Finding the pressure at which TiNi2PtSi4 (Pm) reaches a set volume per atom

Question: which pressure gives TiNi2PtSi4 (Pm) a volume per atom of 12.859 Å³, within 0.050 Å³? It is answered by runs with LDA in VASP 6.6.1. Results can be obtained for 0, 5, 10 and 15 GPa, and for no other settings.

The first run, at 10 GPa, gives 12.528 Å³. Known from physics: pressure lowers the volume per atom. With the current value too low, the search moves to 0 GPa and obtains 13.295 Å³. Drawing a straight line through the last two results puts the target at about 5.7 GPa, so 5 GPa is run next and gives 12.893 Å³. Since this lies within the tolerance of the target value, no further runs are needed.

Each run mentioned above appears in the following table, in the order it was made.

\begin{tabular}{lr}
\hline
pressure (GPa) & volume per atom (Å³) \\
\hline
10 & 12.528 \\
0 & 13.295 \\
5 & 12.893 \\
\hline
\end{tabular}